**Adjustment of strain along [001] under uniaxial stress to reach the required volume per atom of Sc3Al2GaN6 (Cm)**

The task is to determine the strain along [001] under uniaxial stress that brings the volume per atom of Sc3Al2GaN6 (Cm) to 12.030 Å³ within 0.010 Å³. All runs use SCAN in VASP. The accessible settings are limited to -1.6, -0.8, 0, +0.8 and +1.6 %.

A first calculation at +0.8 % returns 12.194 Å³. The current value is too high. Since stretching a crystal usually gives it more volume, the next run uses 0 %. It gives 12.143 Å³. Drawing a straight line through the last two points puts the target near -1.77 %. The run at -1.6 %, the closest available setting, gives 12.032 Å³. This satisfies the tolerance, so no further runs are needed. Total: three runs.